The task is to find, among 9 crystals with the cubic perovskite structure, one whose longitudinal speed of sound is 7.5 km/s, within 0.2 km/s. I calculate candidates one by one with SCAN in VASP. For each candidate, the mean atomic mass is already known. The table gives it.

```
candidate  mean atomic mass (u)
MgTiO3                     24.0
PbZrO3                     69.3
SrZrO3                     45.4
CsCaCl3                    55.9
CsCuCl3                    60.6
ZrSnO3                     51.6
CsPbCl3                    89.3
CsHgCl3                    88.0
PbTiO3                     60.6
```

Among crystals with the cubic perovskite structure, a higher mean atomic mass mostly goes with a lower longitudinal speed of sound, according to earlier results. That guides which candidate I try.

First comes CsHgCl3. Its longitudinal speed of sound is 3.3 km/s.

The value is too low. Next is SrZrO3, with a lower mean atomic mass of 45.4 u, and it gives 7.5 km/s.

This lies within the tolerance, so the search ends with this crystal after two runs.